Calculations with HSE06 in VASP are used to find the thickness of a film with (11-20) faces at which the ionisation energy of Al3GaBiAs3 (R3m) comes to 5.149 eV, within 0.030 eV. The structures themselves come from an earlier relaxation with r2SCAN. The available runs cover 4.1, 6.2, 8.3 and 10.3 Å and nothing in between.

The search opens at 4.1 Å, where the result is 5.674 eV.

The search began at one boundary of the settings, where the value proved too high. Moving to the only side left, it tries 8.3 Å and finds 5.165 eV. The value meets the target of 5.149 eV within the tolerance. The search is complete after two runs.